For H2C6S2I2O (P-1), the pressure is sought at which the density equals 3.1 g/cm³, within 0.1 g/cm³. Calculations with rVV10, carried out in VASP 6.6.1, provide the answer. The available settings are restricted to 0, 1.5, 3 and 4.5 GPa, and no intermediate values can be computed.

The search begins at 3 GPa, where the value obtained is 3.5 g/cm³. The next run uses 1.5 GPa and gives 3.4 g/cm³. This setting was chosen because the value so far was too high, and pressure raises the density.

Since the last result approached the target without reaching it, the setting is moved further on, to 0 GPa, yielding 3.1 g/cm³. This result agrees with the target of 3.1 g/cm³ within the tolerance, and the search ends after three runs.